We want the biaxial strain in the (001) plane at which Hg2SO4 (P2/c) has a density of 7.23 g/cm³, with a tolerance of 0.01 g/cm³. Each run is an r2SCAN+D3(BJ) calculation in VASP. Runs can be done at -3, -2, -1 and 0 %, and at no other setting.

Starting at 0 %, the calculation gives 7.10 g/cm³. The next run uses -2 % and gives 7.20 g/cm³. This choice follows from two facts: the value so far is too low, and stretching a crystal usually lowers its density.

A linear estimate from the last two runs puts the target near -2.6 %. We use the closest available setting, -3 %. It gives 7.25 g/cm³. Here the search stops without success. The closest result is 7.25 g/cm³, from -3 %. It is one of two neighbouring settings, -3 % and -2 %, whose results lie on either side of the target of 7.23 g/cm³. Neither is within the tolerance. A straight line between these two results meets the target at about -2.6 %.